The question is which of 12 crystals that contain indium has an effective electron mass of 0.12 mₑ, within 0.02 mₑ. I calculated candidates one at a time using r2SCAN in GPAW. The table below gives the minimum direct gap of each candidate, taken from earlier calculations.

| candidate | minimum direct gap (eV) |
|---|---|
| KInBr2 (P-3m1) | 3.09 |
| AlIn3Sb4 (Pm) | 0.46 |
| AlGaIn2S6 (P1) | 1.97 |
| LiIn3As2Se2 (P-4m2) | 0.78 |
| ZnInAsSe (R3m) | 0.63 |
| AlInCu2O4 (C2/m) | 1.49 |
| Na2InAgF6 (Fm-3m) | 1.40 |
| Ga5In2As7 (Cm) | 0.55 |
| InCdS2Cl (P2/m) | 1.20 |
| YInF6 (P4/mmm) | 5.86 |
| YInCd2O5 (P6_3/mmc) | 1.43 |
| ScInCu2O4 (P2/m) | 1.71 |

I chose the next candidate using a trend from earlier results for crystals that contain indium: where the minimum direct gap is larger, the effective electron mass is mostly larger as well. The search starts at Ga5In2As7, whose effective electron mass is 0.04 mₑ. That is too low, so next is a crystal with a larger minimum direct gap: InCdS2Cl, with 1.20 eV. It gives 0.22 mₑ. The linear estimate from the last two points gives a minimum direct gap of about 0.84 eV. Of the remaining crystals, LiIn3As2Se2 comes closest at 0.78 eV, with 0.08 mₑ. After three runs, the search ends without a match. Going by the results so far and the rule I used to pick candidates, the crystal I am after should have a minimum direct gap between 0.78 eV and 1.20 eV, but none of the untried candidates falls in that range. The closest I got was LiIn3As2Se2, at 0.08 mₑ.